This search covers 8 crystals that contain iodine. The target bulk modulus is 40 GPa, with a tolerance of 1 GPa. One candidate at a time is calculated with PBE+D3, using SIESTA 5.4.2.

The table below gives the mean nearest-neighbour distance for each candidate. These values come from earlier calculations.

```
candidate           mean nearest-neighbour distance (Å)
Mg2PI (R3m)                                       2.564
Sb2IBrO2 (P4mm)                                   2.622
MgHgI4 (P-4m2)                                    2.819
Bi2IBrO2 (P4mm)                                   2.690
InAgI4 (P2/m)                                     2.974
Na6CdI8 (Fm-3m)                                   3.122
Cs2AgSbI6 (P4/mmm)                                3.239
NaLi3I4 (Pm-3m)                                   3.046
```

Among crystals that contain iodine, a larger mean nearest-neighbour distance mostly goes with a lower bulk modulus. Earlier results show this. We use it to choose the next candidate.

We start with Cs2AgSbI6. The calculation gives 19 GPa. This result is too low. A crystal with a smaller mean nearest-neighbour distance is tried next. That is Bi2IBrO2, with a mean nearest-neighbour distance of 2.690 Å. It gives 39 GPa. The result lies within the tolerance. So this is the crystal sought.